The question here is at which thickness of a film with (110) faces the ionisation energy of BeSnP2 (I-42d) comes to 5.24 eV, to within 0.01 eV. Calculations with PBEsol in the unnamed code are used to find it. Only the following settings can be computed: 3.8, 5.7, 7.6 and 9.5 Å.

The first run, at 7.6 Å, gives 5.27 eV. That lies above the target. To see which direction helps, we add a run at 9.5 Å, and obtain 5.24 eV. The result is within the tolerance of the target value, so no further runs are needed. In total the search took two runs.